**Locating a crystal with a set formation energy among crystals that contain rubidium**

This report covers a search among 9 crystals that contain rubidium for a formation energy of -1.532 eV/atom within 0.080 eV/atom. Each candidate is calculated separately with r2SCAN+D3(BJ) in GPAW. Table of volumes per atom for all candidates, taken from earlier calculations:

```
candidate,structure,volume per atom (Å³)
Rb2LiInCl6,Fm-3m,25.609
RbMgF3,cubic perovskite,13.254
Rb2CaH2Cl2,P4/mmm,27.892
Rb2SnI4BrCl,I4mm,38.922
RbKCd2F6,Fm-3m,16.881
RbGeI3,cubic perovskite,40.789
RbBe2BO3F2,R32,12.103
CsRbLiInCl6,F-43m,26.284
CsRbH2,R-3m,28.863
```

For crystals that contain rubidium, earlier results link a larger volume per atom to a mostly higher formation energy. The next candidate is chosen on that basis.

Starting with RbKCd2F6, the calculated formation energy is -2.699 eV/atom. Since the result is below target, Rb2CaH2Cl2 is chosen for its larger volume per atom of 27.892 Å³. It gives -1.497 eV/atom. That matches the target of -1.532 eV/atom, so this crystal is the one sought. The search is complete after two runs.